# Searching among crystals that contain sulfur for a chosen maximum zone-centre phonon frequency without LO shift

Which of 11 crystals that contain sulfur has a maximum zone-centre phonon frequency without LO shift of 521 cm⁻¹, within 10 cm⁻¹? The maximum zone-centre phonon frequency without LO shift is calculated with r2SCAN in the unnamed plane-wave code, one candidate at a time.

The table below lists the candidates together with their mean nearest-neighbour distance, as obtained in earlier calculations.

| candidate | structure | mean nearest-neighbour distance (Å) |
|---|---|---|
| ZnCdHgS3 | Imm2 | 2.45 |
| AlCuS2 | I-42d | 2.27 |
| MgCd3Se2S2 | P3m1 | 2.55 |
| LaSO | Cmce | 2.29 |
| YbS | rock salt | 2.78 |
| Pb4Se3S | P-6m2 | 2.96 |
| Zn5Cd2Te6S | R3m | 2.62 |
| AlAuS2 | P6_3/mmc | 2.33 |
| Hg5Se2S3 | I-4m2 | 2.60 |
| MgS2 | R-3m | 2.26 |
| Cd3TeS2 | P3m1 | 2.59 |

The choice of candidates is guided by a trend seen in earlier results for crystals that contain sulfur, in which a larger mean nearest-neighbour distance is mostly accompanied by a lower maximum zone-centre phonon frequency without LO shift.

Calculated first, MgCd3Se2S2 has a maximum zone-centre phonon frequency without LO shift of 354 cm⁻¹. The result falls short of the target, and the search turns to a smaller mean nearest-neighbour distance. The choice is AlCuS2, at 2.27 Å, which yields 442 cm⁻¹. Since the value is too low, the next candidate should have a smaller mean nearest-neighbour distance. MgS2, with 2.26 Å, gives 522 cm⁻¹. This crystal is therefore the one sought, and the search ends here.